Tuning the volume per atom of TiSi2C3 (P3m1) by strain along [0001] under uniaxial stress

We searched for the strain along [0001] under uniaxial stress that brought the volume per atom of TiSi2C3 (P3m1) to 11.028 Å³, to within 0.010 Å³, using PBEsol calculations in Quantum ESPRESSO. Only a fixed set of settings was available for the simulations: -3, -2, -1 and 0 %.

At −3 %, the starting point, the result was 10.956 Å³.

The value so far was too low. Since stretching a crystal usually gives it more volume, the next run used −2 %, which gave 11.021 Å³.

The value was within the tolerance of the target, which ended the search after two runs.